**Locating a crystal with a given minimum optical phonon frequency among crystals with the wurtzite structure**

Among 11 crystals with the wurtzite structure, which one has a minimum optical phonon frequency of 208 cm⁻¹, to within 8 cm⁻¹? Each candidate is calculated in turn with LDA, using Quantum ESPRESSO. The following table gives the volume per atom for each candidate, as found in earlier calculations.

| candidate | volume per atom (Å³) |
|---|---|
| GaN | 11.1 |
| InP | 24.7 |
| AlAs | 22.4 |
| AlN | 10.3 |
| LiF | 9.2 |
| BN | 5.8 |
| BP | 11.3 |
| GaSb | 27.6 |
| CdO | 15.5 |
| ZnSe | 21.6 |
| HgS | 24.6 |

For crystals with the wurtzite structure, previous calculations suggest that as the volume per atom rises, the minimum optical phonon frequency tends to fall. We choose the next candidate on that basis. First, ZnSe is calculated, giving a minimum optical phonon frequency of 52 cm⁻¹. The value lies below the target, and the next choice is therefore BP, with a smaller volume per atom of 11.3 Å³. Its result is 213 cm⁻¹. As this falls within the tolerance, the search ends with this crystal, after two runs in total.